The question for Pt4Si3Ge (Pm) is at which strain along [100] under uniaxial stress its transverse strain reaches 0.66 %, within 0.08 %. We are answering it with PET-OMAD-S calculations in UPET. We can carry out the calculations at -2, -1, +1 and +2 %, and at no other settings.

First up is the run at +2 %, which gives -0.73 %.

So far the result is too low. Since a crystal that is stretched in one direction usually shrinks across it, we moved to +1 % next, and that gave -0.36 %.

Drawing a straight line through the last two results puts the target near -1.8 %. We ran the closest available setting, -2 %, and got 0.81 %.

The target sits between the values at -2 % and +1 %. A run at -1 %, between those two, gives 0.41 %.

No setting meets the tolerance. The neighbours -2 % and -1 % bracket the target of 0.66 %, with -2 % nearer at 0.81 %. Drawing a straight line between their results, we would expect 0.66 % at about -1.6 %.